### Target transverse speed of sound for Al4SbAs3 (P-43m) and the share of Al replaced by Ga that gets there

Aim: find the share of Al replaced by Ga at which Al4SbAs3 (P-43m) has a transverse speed of sound of 3.059 km/s, within 0.020 km/s. The runs use PBEsol in VASP. Runs can only be done at 0, 25, 50, 75 and 100 %. Nothing in between is available.

We begin at 50 %, which gives 2.853 km/s. The value is below the target. With only one point the direction is unknown, so we try 100 %, which gives 2.647 km/s.

By a linear estimate the target sits at about 0 %, so the next run is at the nearest available setting, 0 %. Result: 3.056 km/s. That is near enough to 3.059 km/s. Search finished after three runs.